The aim is to find, among 10 crystals that contain aluminium, one with a maximum zone-centre phonon frequency without LO shift of 258.6 cm⁻¹ within 20.0 cm⁻¹. Candidates are calculated one by one using LDA in Quantum ESPRESSO. Each candidate's mean nearest-neighbour distance has already been calculated. The values are summarised in the table below.

```
candidate      structure  mean nearest-neighbour distance (Å)
Sc2AlInN4           P2/m                               2.1583
AlB2N3            P6_3mc                               1.5879
Al3Sb3As5P          P3m1                               2.5064
Al4P3N             P-43m                               2.1022
AlGaPN              P3m1                               2.0447
AlRu           CsCl type                               2.5587
Al2CuAg          Heusler                               2.6367
AlCuGe      half-Heusler                               2.4975
Y2ScAlN4            Cmmm                               2.2035
AlN             wurtzite                               1.8792
```

Earlier results for crystals that contain aluminium show that those with a larger mean nearest-neighbour distance mostly have a lower maximum zone-centre phonon frequency without LO shift, and this guides the choice of the next candidate.

First, Al3Sb3As5P is calculated, giving 445.6 cm⁻¹. As the value exceeds the target, a crystal with a larger mean nearest-neighbour distance is chosen next. This is Al2CuAg, at 2.6367 Å, and the result is 245.3 cm⁻¹. That matches the target within the tolerance, and the search stops.